The question here is which biaxial strain in the (001) plane brings the in-plane stress of Li2CN2 (I4/mmm) to 0.62 GPa within 0.07 GPa. It is answered with PBEsol calculations in Quantum ESPRESSO. At settings other than -1, -0.5, +0.5 and +1 %, no runs could be done.

A first run at +0.5 % results in 0.32 GPa. Up to this point the value was too low. It is known that more stretching needs more tensile stress, so the search moved to +1 % and obtained 0.64 GPa. The difference from the target is within the tolerance, and the search was complete after two runs.